### A search among crystals that contain tungsten for a chosen elastic constant C11

My question here is which of 11 crystals that contain tungsten reaches an elastic constant C11 of 406.81 GPa, with a tolerance of 10.00 GPa. I answered it by calculating candidates one after another with PET-OMAD-S in UPET. Earlier calculations provide the formation energy of every candidate, and I collect them here.

\begin{tabular}{lrr}
\hline
candidate & structure & formation energy (eV/atom) \\
\hline
TaNb2WGe4 & R3m & 0.108 \\
TaNb2WC2 & P3m1 & -0.463 \\
Ta3Al2W3 & R32 & -0.098 \\
W3Si4 & I4/mmm & -0.370 \\
Ta2WN3 & P-62m & -1.097 \\
NbW4 & R-3m & -0.034 \\
HfVWC3 & P3m1 & -0.475 \\
ScTi6W & P-6m2 & 0.115 \\
VW3N4 & P-6m2 & -0.616 \\
TaNbW2 & F-43m & -0.050 \\
WSn2 & P6\_222 & 0.413 \\
\hline
\end{tabular}

For crystals that contain tungsten, previous results indicate that the elastic constant C11 is mostly lower when the formation energy is higher. This tells me which candidate to take next.

For TaNb2WGe4, the first candidate, I obtain 193.56 GPa. Since the value falls short of the target, the next candidate should have a lower formation energy. I chose VW3N4 (-0.616 eV/atom) and obtained 564.41 GPa. A straight line through the last two results puts the target at a formation energy of about -0.308 eV/atom. Of the remaining candidates, W3Si4 comes nearest, at -0.370 eV/atom, and it gives 351.76 GPa. On a linear estimate, the target corresponds to a formation energy of about -0.434 eV/atom. Among the candidates not yet tried, TaNb2WC2 is closest with -0.463 eV/atom. Its result is 401.48 GPa. I stop here, since this crystal meets the target of 406.81 GPa.